For ZnHgSe2 (P3m1), the question is which biaxial strain in the (0001) plane gives a volume per atom of 26.596 Å³, with a tolerance of 0.040 Å³. The runs use r2SCAN in VASP. Calculations are available only at -0.8, 0, +0.8 and +1.6 %.

At 0 %, the first calculation gives 26.070 Å³.

So far the value is too low. It is known that stretching a crystal usually gives it more volume, and this points to +1.6 % as the next setting. The calculation there gives 26.595 Å³. The target is reached within the tolerance, and the search finishes here.